The task is to find the strain along [11-20] under uniaxial stress at which Al2GaInO6 (R3) has a band gap of 3.04 eV. A result within 0.01 eV counts. We use PBEsol in VASP. Keep in mind that we cannot pick any setting we like. Runs exist for -1.6, -0.8, 0, +0.8 and +1.6 % and nothing else.

We start at -1.6 %. The result is 3.08 eV.

We started at the extreme setting. The value was too high. So we can only move in one direction, and 0 % comes next. It gives 3.04 eV. That meets the tolerance. No further runs are needed.